To find the strain along [111] under uniaxial stress that brings the transverse strain of MnSi (P2_13) to 0.165 % (within 0.030 %), a series of LDA calculations was run in VASP. Runs are available only at -1.6, -0.8, +0.8 and +1.6 %.

A first calculation at +0.8 % returns −0.164 %. So far the value is too low, and a crystal that is stretched in one direction usually shrinks across it. On that basis −1.6 % is next. Outcome: 0.337 %. From the last two points, a linear estimate places the target at about −0.78 %. The run at −0.8 %, the closest setting, returns 0.168 %. Since this is within tolerance, the search ends after three runs.